The task is to find the share of Na replaced by Li at which NaCl (rock salt) has a band gap of 6.9 eV, to within 0.1 eV. The answer is sought through r2SCAN calculations in VASP 6.6.1. Calculations are available at the following settings only: 0, 25, 50, 75 and 100 %.

The first calculation, at 25 %, yields 6.2 eV. With the value too low and only one run available, the direction is unknown, and a second run at 75 % returns 6.9 eV. This falls within the tolerance of the target, so the search ends.